The maximum zone-centre phonon frequency without LO shift of Na3ClO (Pm-3m) as a function of biaxial strain in the (111) plane

Using PBEsol in Quantum ESPRESSO 7.5, we search for the biaxial strain in the (111) plane that gives Na3ClO (Pm-3m) a maximum zone-centre phonon frequency without LO shift of 423 cm⁻¹, within a tolerance of 2 cm⁻¹. Calculations can be done at -2, -1, 0, +1 and +2 % and at no other settings.

A first run at 0 % comes out at 412 cm⁻¹. Too low so far. A second run at +1 %, to learn the direction, gives 402 cm⁻¹.

Drawing a straight line through the last two results, we expect the target at about −1.1 %. At −1 %, the nearest setting we can use, the result is 424 cm⁻¹. This lands close enough to 423 cm⁻¹, and we stop.